Which of these 10 crystals that contain cadmium has a bulk modulus of 59.64 GPa, within 2.00 GPa? Each candidate is calculated in turn, with PET-OMAD-S in UPET 0.3.1.

From earlier calculations, the volume per atom is known for every candidate. It is listed below.

```
candidate             volume per atom (Å³)
NaCdP (P6_3mc)                       25.02
Zn5CdTe2Se3S (Cm)                    24.55
Mg4Cd4Te3SeS4 (Imm2)                 27.52
Mg2Zn3CdSe3S3 (P31m)                 22.76
Ti2CdPb (Imma)                       18.92
Cd7Se2S5 (I-4m2)                     25.67
Cd5Se4S (R3m)                        27.43
HgCdTe2 (R3m)                        34.45
LiGaCdPt (F-43m)                     15.44
Cd3SnTe4 (P4/mmm)                    27.86
```

For crystals that contain cadmium, a larger volume per atom mostly goes with a lower bulk modulus. We use this to pick the next candidate.

Start with Cd3SnTe4. Result: 48.98 GPa. The value falls short. The choice moves to a smaller volume per atom: Cd7Se2S5, at 25.67 Å³. It gives 57.34 GPa. From the last two results, a straight line gives a volume per atom of about 25.07 Å³. The candidate NaCdP, at 25.02 Å³, is nearest. It gives 31.69 GPa. The result for NaCdP moved away from the target. This goes against the rule of thumb. So the volume per atom is not all that counts. The search goes on. Since the result is too low, the next candidate has a smaller volume per atom. This is Ti2CdPb, with 18.92 Å³. Its result: 95.03 GPa. A straight line through the last two results puts the target at a volume per atom of about 22.33 Å³. Of the candidates left, Mg2Zn3CdSe3S3 comes nearest, at 22.76 Å³. It gives 58.29 GPa. This crystal matches the target 59.64 GPa. The search stops after five runs.